Searching crystals of space group P3m1 for a target Fermi velocity

This search looks among 9 crystals of space group P3m1 for one whose Fermi velocity equals 2.60 ×10⁵ m/s, within 0.08 ×10⁵ m/s. Candidates are calculated one after the other with PBE in GPAW. For all candidates, the mean atomic mass is available before the search begins. The values are as follows.

| candidate | mean atomic mass (u) |
|---|---|
| CuAgIrRu | 116.18 |
| GaInAsN | 68.37 |
| NiCu2Pt | 95.22 |
| NbVCN | 42.47 |
| AlInBiAs | 106.43 |
| NiCuRh | 75.05 |
| TaNbSi | 100.65 |
| ZnCuO2 | 40.23 |
| HfMoSi | 100.84 |

Among crystals of space group P3m1, a higher mean atomic mass has mostly gone with a higher Fermi velocity in earlier results. This trend guides the choice of candidates.

The first calculation is for TaNbSi. Its Fermi velocity comes out as 5.04 ×10⁵ m/s.

To bring the value down, the next candidate should have a lower mean atomic mass. The choice is ZnCuO2, at 40.23 u, which gives 2.03 ×10⁵ m/s.

The last result falls short of the target, so GaInAsN is calculated next, with a higher mean atomic mass of 68.37 u. It gives 4.02 ×10⁵ m/s.

From the last two points, a straight line predicts a mean atomic mass of roughly 48.29 u. The nearest remaining crystal is NbVCN, with 42.47 u. It yields 2.74 ×10⁵ m/s.

With the results at hand and the rule that steered the search, a suitable crystal would have a mean atomic mass somewhere between 40.23 u and 42.47 u. Among the candidates not yet tried, none lies in that range, and the search is closed after four runs. For reference, the closest value found was 2.74 ×10⁵ m/s, obtained for NbVCN.